At which biaxial strain in the (001) plane does the strain normal to the plane of V6PdPt (Pm-3) come to −0.921 %, within 0.100 %? Calculations with PBEsol in VASP 6.6.1 are used to answer this. Only the settings -1.5, -0.75, +0.75 and +1.5 % were available for the runs.

A first run is made at −0.75 % and gives 0.521 %. It is known that a crystal that is stretched in a plane usually gets thinner across it. With the current value too high, this points to +1.5 %, and the result there is −0.985 %. That result lies close enough to −0.921 %, so no further run is needed. For exactly −0.921 %, interpolation between the runs gives about +1.404 %.